We search 12 crystals of four elements for a density of 6.3 g/cm³, with a tolerance of 0.1 g/cm³, calculating one candidate at a time with SevenNet-l3i5 in SevenNet 0.13.0. The following table gives the known mean atomic mass for each candidate.

| candidate | structure | mean atomic mass (u) |
|---|---|---|
| MgZn3Si4N8 | R-3m | 27.80 |
| NaLaSi2O6 | P4/mmm | 31.41 |
| TiV3Mn4B4 | Amm2 | 38.64 |
| Ba2YTaO6 | Fm-3m | 64.05 |
| GaInFeO4 | R3m | 43.48 |
| HfSi4PbN8 | P1 | 43.58 |
| CaSc2HfO6 | R3 | 40.45 |
| ZrHf2SnO8 | Cmmm | 57.91 |
| Li4In2SnPb | R-3m | 72.91 |
| HfNi2PdGe2 | P4mm | 91.26 |
| Ba2VInO6 | Fm-3m | 53.64 |
| CoNiPd2Si4 | P4mm | 55.35 |

Earlier results for crystals of four elements show that those with a higher mean atomic mass mostly have a higher density, and we use this to guide the choice.

Our first candidate, CoNiPd2Si4, gives 7.1 g/cm³. Since the value is too high, we try HfSi4PbN8, whose mean atomic mass is lower at 43.58 u. The result is 6.3 g/cm³. This is the crystal we were looking for, so the search stops here.